Which of 11 crystals of three elements has a volume per atom of 17.02 Å³, within 0.40 Å³? We calculate the volume per atom for one candidate at a time with PBEsol in VASP 6.6.1.

For every candidate we already know the mean atomic mass, given in the following table.

```
candidate  structure  mean atomic mass (u)
Al2HgSe2        R-3m                    82
ScAl3Ir4       Im-3m                   112
ScReC2      P6_3/mmc                    64
AlBiO4       P-42_1m                    50
Ti2MnFe       P4/mmm                    52
ZrTiSi        P4/nmm                    56
Ag2AuSn2        Aea2                   130
SrPd2P2       I4/mmm                    72
Nb2CS       P6_3/mmc                    57
MgSiSb2       P4/mmm                    74
ScInN2         P-6m2                    47
```

To choose the next candidate, we rely on a trend seen in earlier results for crystals of three elements: a higher mean atomic mass mostly comes with a larger volume per atom. For the first candidate, MgSiSb2, the calculation gives 22.21 Å³. The value is too high. ScInN2 has a lower mean atomic mass, namely 47 u, so it comes next, giving 13.94 Å³. A straight line through the last two results puts the target at a mean atomic mass of about 57 u. Of the candidates left, Nb2CS comes nearest (57 u), and it gives 13.35 Å³. Nb2CS takes us further from the target, which the rule of thumb does not predict. The mean atomic mass alone does not decide the outcome, so the search goes on. To bring the result up, we choose SrPd2P2, whose mean atomic mass is higher at 72 u. The calculation gives 17.16 Å³. The value agrees with the target within the tolerance, and the search is complete after four runs.